**Searching crystals of four elements for a target effective hole mass**

Among 13 crystals of four elements, we want one whose effective hole mass comes to 0.316 mₑ, within 0.040 mₑ. Calculations run one candidate at a time with PBEsol in VASP. From earlier calculations, the minimum direct gap is already known for every candidate:

```json
[
  {"candidate": "Cs2CdPbF6", "structure": "Fm-3m", "minimum direct gap (eV)": 4.3},
  {"candidate": "LiRePb2O6", "structure": "Fm-3m", "minimum direct gap (eV)": 1.4},
  {"candidate": "Zn2SiGeAs4", "structure": "Pc", "minimum direct gap (eV)": 0.6},
  {"candidate": "MgPb4Te3Se2", "structure": "I-4m2", "minimum direct gap (eV)": 0.6},
  {"candidate": "BaHfAl2O6", "structure": "I-42m", "minimum direct gap (eV)": 3.4},
  {"candidate": "KYSn2O6", "structure": "P4/mmm", "minimum direct gap (eV)": 2.2},
  {"candidate": "LaTaN2O", "structure": "Fmmm", "minimum direct gap (eV)": 0.8},
  {"candidate": "LiAgP2Se6", "structure": "C2", "minimum direct gap (eV)": 0.9},
  {"candidate": "Al2Ga4AsP5", "structure": "Pmm2", "minimum direct gap (eV)": 1.5},
  {"candidate": "LuYAl2O6", "structure": "P3m1", "minimum direct gap (eV)": 3.1},
  {"candidate": "Ti2SnPb3O9", "structure": "Cmm2", "minimum direct gap (eV)": 2.3},
  {"candidate": "LuAlGa2S6", "structure": "R3", "minimum direct gap (eV)": 1.3},
  {"candidate": "MgCd5Te3Se3", "structure": "P3m1", "minimum direct gap (eV)": 0.3}
]
```

For crystals of four elements, earlier calculations suggest that the minimum direct gap and the effective hole mass tend to rise together: a larger minimum direct gap mostly means a larger effective hole mass. That guides which candidate to try.

1. Our first calculation is for LiRePb2O6 and gives 0.449 mₑ.
2. The value lies above the target, and LiAgP2Se6, whose minimum direct gap of 0.9 eV is smaller, is tried next. The result is 0.421 mₑ.
3. The result is too high, so the next minimum direct gap should be smaller. Zn2SiGeAs4 has 0.6 eV. It gives 0.125 mₑ.
4. From a straight line through the last two results, the target lies at a minimum direct gap of about 0.8 eV. The best match left is LaTaN2O, with 0.8 eV, and it gives 0.296 mₑ.

That matches the target of 0.316 mₑ, and the search ends after four runs.